The formation energy of 12 crystals of space group Pmm2 is to be calculated with PBEsol in VASP 6.6.1, one candidate at a time, until one meets -1.09 eV/atom within 0.06 eV/atom.

The mean nearest-neighbour distance of each candidate is known from earlier calculations and is listed in the following table.

```
candidate     mean nearest-neighbour distance (Å)
Fe3Co4Ni4Pt                                 2.464
TaW3Si3Ge                                   2.607
TaWN2                                       2.195
BaZr2SnO6                                   2.156
Al8Co3Cu3Rh2                                2.492
AlGa3P3N                                    2.208
Si5Pb3                                      2.485
NiPtMo2                                     2.664
Y2AlInN4                                    2.239
InNiCuSn                                    2.601
GaCu6Pb                                     2.545
Co2AgIr                                     2.544
```

The choice of candidates was guided by earlier results for crystals of space group Pmm2, in which a larger mean nearest-neighbour distance mostly came with a higher formation energy.

The first calculation, for Co2AgIr, yields 0.36 eV/atom. Since the result lies above the target, we turn to a crystal with a smaller mean nearest-neighbour distance, namely Y2AlInN4 (2.239 Å), which yields -1.10 eV/atom. This crystal therefore meets the target of -1.09 eV/atom, which completes the search after two runs.